The question is which strain along [110] under uniaxial stress gives Cs2LiInCl6 (P4/mmm) a minimum direct gap of 1.219 eV, within 0.007 eV. It was answered by calculations with PBEsol in VASP. Bear in mind that we can only look at 0, +1.2, +2.4 and +3.6 %, since those are the settings for which runs can be done here.

The first run, at 0 %, gives 1.269 eV.

The first run sat at one end of the available settings and its value came out too high. That leaves only the settings on one side, so the next run uses +2.4 %, which gives 1.174 eV.

A straight-line estimate through the last two runs lands at about +1.3 %. Since +1.2 % is the nearest available setting, that was run next, giving 1.221 eV.

That meets the target within the tolerance, which ends the search after three runs.